At which shear strain between [110] and [001] does the minimum direct gap of C (diamond) come to 4.88 eV, within 0.04 eV? Calculations with LDA in CP2K answer this. The settings that can be run are 0, +1.5, +3 and +4.5 %, and nothing in between.

The first run, at 0 %, gives 5.64 eV.

Since the starting setting was an extreme one and its result came out too high, the search can only move in one direction. Trying +1.5 % gives 5.40 eV.

The last two runs, joined by a straight line, point to about +4.8 %. At +4.5 %, the nearest setting available, the result is 4.88 eV.

With this, the result is within the tolerance and we stop after three runs.